Let us find, among 11 films with (10-10) faces, one whose work function is 4.04 eV within 0.06 eV. We calculate the candidates one by one with PBEsol in Quantum ESPRESSO.

From earlier calculations we already know the mean nearest-neighbour distance of every candidate:

| candidate | crystal structure | film | mean nearest-neighbour distance (Å) |
|---|---|---|---|
| TaN(10-10) | P-62m | 12.0 Å | 2.0722 |
| Ta2WN3(10-10) | P-62m | 17.9 Å | 2.0286 |
| CaNi2Si(10-10) | P6_3/mmc | 10.3 Å | 2.4274 |
| In2CuAu(10-10) | P-3m1 | 14.6 Å | 2.6199 |
| Pt2Si(10-10) | P-62m | 22.5 Å | 2.4034 |
| ZrOs2(10-10) | P6_3/mmc | 4.5 Å | 2.6257 |
| MnFeTe2(10-10) | P-3m1 | 10.6 Å | 2.5671 |
| LiC6(10-10) | P6/mmm | 7.5 Å | 1.4847 |
| Nb6C5N(10-10) | P-31m | 13.8 Å | 2.1663 |
| CdNiSn2(10-10) | P-3m1 | 7.3 Å | 2.5709 |
| La2Y(10-10) | – | 10 Å, Y at the surface | 3.4627 |

Earlier results for films with (10-10) faces show that those with a larger mean nearest-neighbour distance mostly have a smaller work function. We use this to guide the choice. Starting with CdNiSn2(10-10), we get 4.24 eV. Too high a result points to a larger mean nearest-neighbour distance, and ZrOs2(10-10), at 2.6257 Å, is calculated next, yielding 4.01 eV. That matches the target of 4.04 eV, so the search ends with this crystal.